A crystal with the wanted effective hole mass among crystals of space group I-4

Among 10 crystals of space group I-4, I look for one with an effective hole mass of 0.13 mₑ, within 0.01 mₑ, calculating one candidate at a time with HSE06 in the unnamed code.

From earlier calculations, the candidates have the following values of band gap.

| candidate | band gap (eV) |
|---|---|
| GaCu2BSe4 | 2.1 |
| GaInHgTe4 | 1.4 |
| MgBeGe2As4 | 1.3 |
| CuAgHgSnSe4 | 0.3 |
| AlCu2BSe4 | 2.6 |
| InCu2BSe4 | 1.8 |
| TlCu2BSe4 | 1.0 |
| ZrZnCu2Se4 | 1.9 |
| SiSnPb2P4 | 0.4 |
| ZnAlGaSiAs4 | 1.9 |

For crystals of space group I-4, earlier results show the band gap and the effective hole mass mostly rising together. I use this to pick the next candidate.

1. GaCu2BSe4 goes first, at 0.45 mₑ.
2. Too high, so I move to a smaller band gap. TlCu2BSe4 has 1.0 eV and comes out at 0.23 mₑ.
3. The linear estimate from the last two results points to a band gap of about 0.5 eV. SiSnPb2P4 is nearest among those left, with 0.4 eV, and comes out at 0.43 mₑ.
4. The value for SiSnPb2P4 moves away from the target, which shows that the band gap is not the whole story. Since the result lies above the target, I pick CuAgHgSnSe4, whose band gap is smaller at 0.3 eV. It gives 0.13 mₑ.

That is within the tolerance, so this is the crystal the search was for.